Setting the maximum zone-centre phonon frequency without LO shift of AlGaSbP (R3m) by varying the biaxial strain in the (0001) plane

The task is to find the biaxial strain in the (0001) plane at which AlGaSbP (R3m) has a maximum zone-centre phonon frequency without LO shift of 343.0 cm⁻¹, to within 2.0 cm⁻¹. Each run uses MACE-MPA-0 in MACE. Runs can only be done at -1, 0, +1 and +2 %. Nothing in between is available.

At 0 %, the first calculation yields 372.5 cm⁻¹. The first value lies above the target. Which way to move is not yet known, so a second run follows at +1 %, with 357.5 cm⁻¹. From a linear estimate through the last two points, the target lies near +2.0 %. The closest available setting, +2 %, yields 342.2 cm⁻¹. The target of 343.0 cm⁻¹ is met within the tolerance, and the search finishes after three runs.

Below, the runs discussed above are listed in the sequence in which they were performed.

| strain (%) | max. phonon at Γ, no LO shift (cm⁻¹) |
|---|---|
| 0 | 372.5 |
| 1 | 357.5 |
| 2 | 342.2 |